Calculations with WC in SIESTA are used to find the biaxial strain in the (0001) plane that gives Sb (R-3m) a mean nearest-neighbour distance of 2.9596 Å, with a tolerance of 0.0010 Å. Runs are available at 0, +0.75, +1.5 and +2.25 % and at no intermediate or further settings.

The first run, at 0 %, gives 2.9510 Å. The result so far is too low. Since stretching a crystal usually moves its atoms apart, the next run used +1.5 %, which gave 2.9690 Å. A linear estimate based on the last two runs gives +0.72 %. This is rounded to the nearest available setting, +0.75 %, which gives 2.9596 Å. This meets the target within the tolerance. The search stops here, with three runs made in total.

The runs described above are listed in the following table in order of execution.

```
strain (%)  mean nearest-neighbour distance (Å)
0                                        2.9510
1.5                                      2.9690
0.75                                     2.9596
```